The aim is to find the biaxial strain in the (001) plane at which the effective hole mass of WMoSe2S2 (Pm) reaches 0.794 mₑ, within 0.005 mₑ. Calculations with r2SCAN in VASP are used to answer this. All crystals were first relaxed with PBE+D3(BJ), and the calculations were then performed on the relaxed structures. Runs can be performed at -1.5, -1, -0.5 and 0 %, and at no settings in between.

Starting from −1.5 %, the first result is 0.871 mₑ. The opening run sat at one end of the available settings, and the value it produced was too high. The remaining candidates all lie on one side, so −1 % comes next. Its result is 0.837 mₑ. A straight line through the last two runs reaches the target at about −0.37 %. The nearest available setting is −0.5 %, which gives 0.806 mₑ. The result moved toward the target without reaching it, and we continue to 0 %, which yields 0.779 mₑ. Both neighbouring settings, −0.5 % and 0 %, miss the tolerance, although the target of 0.794 mₑ lies between their results. The search therefore reports −0.5 % as the closest, with 0.806 mₑ. Interpolating linearly between the two results gives an estimate of about −0.28 %.

The table below lists all runs described above, in the order in which they were made.

```
strain (%)  hole mass (mₑ)
−1.5                 0.871
−1                   0.837
−0.5                 0.806
0                    0.779
```